# Which of the crystals that contain aluminium has the wanted mean nearest-neighbour distance?

Among 13 crystals that contain aluminium, the one with a mean nearest-neighbour distance of 1.8740 Å is to be found, to within 0.0300 Å. The candidates are calculated one at a time in SIESTA with optB88-vdW.

Each candidate has a known mean atomic mass, and these values are listed in the following table.

```
candidate  structure  mean atomic mass (u)
AlInO3           R32                  38.0
AlGa2As3      P6_3mc                  65.2
LuHfAlO5        Amm2                  57.6
Al2O3           R-3c                  20.4
AlClO           Pmmn                  26.1
Al3BiSb2       I-4m2                  88.9
Al2GaAs3        P3m1                  58.1
HfAlRu3N3      P-6m2                  68.8
Al3InN4         Cmmm                  31.5
BaAlSi         P-6m2                  64.1
ScAlO3           R32                  24.0
Al3B5N8         Imm2                  15.4
Al2CoIr      Heusler                  76.3
```

From earlier results it is known that, for crystals that contain aluminium, the mean nearest-neighbour distance is mostly larger when the mean atomic mass is higher. This rule, which is limited to crystals that contain aluminium, is followed here.

The first candidate is Al2GaAs3, for which a mean nearest-neighbour distance of 2.4953 Å is obtained.

This result is too high, so a crystal with a lower mean atomic mass is chosen next: Al2O3, whose mean atomic mass is 20.4 u. It gives 1.8773 Å.

This result lies within the tolerance, and the search among the crystals is stopped here after two runs.